**Crystals that contain titanium: screening by maximum zone-centre phonon frequency without LO shift**

This entry searches 10 crystals that contain titanium for a maximum zone-centre phonon frequency without LO shift of 573.9 cm⁻¹, allowing a deviation of 20.0 cm⁻¹. Each candidate is calculated separately with PET-OMat-S in UPET 0.3.1. Listed below is the mean nearest-neighbour distance of each candidate, as found in earlier calculations.

| candidate | structure | mean nearest-neighbour distance (Å) |
|---|---|---|
| TiAl10W | P312 | 2.7715 |
| HfTiTa2Si8 | P2 | 2.5717 |
| Hf2TiNiSi8 | Pm | 2.4591 |
| HfTiS4 | I-4m2 | 2.4456 |
| TiAlAg6 | Pmm2 | 2.8481 |
| TiO2 | rutile | 1.9622 |
| TiAu | CsCl type | 2.8315 |
| Ti2NbAl3Co2 | Pmm2 | 2.5925 |
| Ti3N | P6_322 | 2.0753 |
| Ti5VC6 | C2/m | 2.1362 |

The choice follows a trend seen in earlier results for crystals that contain titanium, in which a larger mean nearest-neighbour distance mostly goes with a lower maximum zone-centre phonon frequency without LO shift.

1. HfTiTa2Si8 is calculated first and gives 402.9 cm⁻¹.
2. Since the value is too low, HfTiS4 is calculated next, its mean nearest-neighbour distance (2.4456 Å) being smaller. The result is 341.9 cm⁻¹.
3. This runs counter to the guiding tendency: HfTiS4 is further from the target than before. The mean nearest-neighbour distance accounts for the result only in part, and the search continues. As the result falls short of the target, the next candidate should have a smaller mean nearest-neighbour distance. Ti3N, with 2.0753 Å, gives 580.3 cm⁻¹.

This crystal therefore meets the requirement, and the search ends.